Selecting from crystals of space group C2/m that contain sulfur by formation energy

Among 12 crystals of space group C2/m that contain sulfur, we seek a formation energy of −0.435 eV/atom, allowing a deviation of 0.020 eV/atom. Calculations with PET-OMAD-S in UPET proceed one candidate at a time. Each candidate comes with a known mean atomic mass, listed here.

| candidate | mean atomic mass (u) |
|---|---|
| YAg2PS4 | 57.98 |
| Cd3Pb9Te6Se4S2 | 139.48 |
| CdBiS2Br | 93.08 |
| TiW2SnS8 | 65.89 |
| Pb6Te2SeS3 | 139.46 |
| AlGaS3 | 38.58 |
| Ag2BiPS4 | 72.99 |
| ZrHfSn2S8 | 63.63 |
| TiSn3Te4S4 | 86.89 |
| NaLi2Y3S6 | 41.33 |
| CdSn5S6 | 74.86 |
| Pb2SeS | 131.36 |

The choice of candidates draws on earlier results for crystals of space group C2/m that contain sulfur: within this group, a higher formation energy mostly accompanies a higher mean atomic mass.

A first calculation, for YAg2PS4, returns −0.651 eV/atom.

Since the result falls short of the target, the next candidate has a higher mean atomic mass. We take CdSn5S6 (74.86 u) and find −0.473 eV/atom.

We are below the target and move to TiSn3Te4S4, whose mean atomic mass of 86.89 u is higher. This gives −0.444 eV/atom.

With this crystal the search reaches its goal. It takes three runs in all.